Which of 13 crystals of space group R-3m that contain gold has an elastic constant C33 of 148.24 GPa, within 9.00 GPa? We calculate the elastic constant C33 one candidate at a time with PET-OMat-S in UPET.

Earlier calculations give the mean nearest-neighbour distance of each candidate:

<table>
<tr><th>candidate</th><th>mean nearest-neighbour distance (Å)</th></tr>
<tr><td>Ni4CuAuSn2</td><td>2.5679</td></tr>
<tr><td>AgAuPb6</td><td>3.2153</td></tr>
<tr><td>Zn4CdFeAu2</td><td>2.6569</td></tr>
<tr><td>Cu6Au</td><td>2.5506</td></tr>
<tr><td>GaAuS2</td><td>2.3453</td></tr>
<tr><td>NiAuS2</td><td>2.3027</td></tr>
<tr><td>AgAu4</td><td>2.9233</td></tr>
<tr><td>AuPO2</td><td>2.0942</td></tr>
<tr><td>FeCo2Au4</td><td>2.7157</td></tr>
<tr><td>K5AuSb2</td><td>3.2660</td></tr>
<tr><td>AuIrTe2</td><td>2.6234</td></tr>
<tr><td>HfAu3</td><td>2.8616</td></tr>
<tr><td>Ni3Au</td><td>2.5036</td></tr>
</table>

Earlier results for crystals of space group R-3m that contain gold show that a larger mean nearest-neighbour distance mostly goes with a lower elastic constant C33, which guides the choice of candidates.

We start with Cu6Au, which gives 215.23 GPa. Since the value lies above the target, we choose HfAu3, a crystal with a larger mean nearest-neighbour distance (2.8616 Å). It returns 225.35 GPa. The result for HfAu3 moved away from the target, against the rule of thumb, so mean nearest-neighbour distance does not account for everything. To lower the result, the search moves to a larger mean nearest-neighbour distance with AgAuPb6 (3.2153 Å), which gives 47.33 GPa. The last two results, joined by a straight line, point to a mean nearest-neighbour distance of roughly 3.0148 Å. AgAu4, with 2.9233 Å, is nearest among those left and returns 147.26 GPa. The search concludes with this crystal, which matches the target.